The mean nearest-neighbour distance of GeSeS (P-3m1) should come to 2.5005 Å, within 0.0010 Å. I search over the biaxial strain in the (0001) plane, with PBE+D3(BJ) in GPAW 26.7.0. I can only run the calculation at -0.75, 0, +0.75 and +1.5 %.

The first run, at -0.75 %, gives 2.4849 Å. I need to correct a value that is too low. Given that stretching a crystal usually moves its atoms apart, the setting to try is +0.75 %. It yields 2.5006 Å. That meets the target of 2.5005 Å, and I end the search. By interpolation, I estimate 2.5005 Å at about +0.740 %.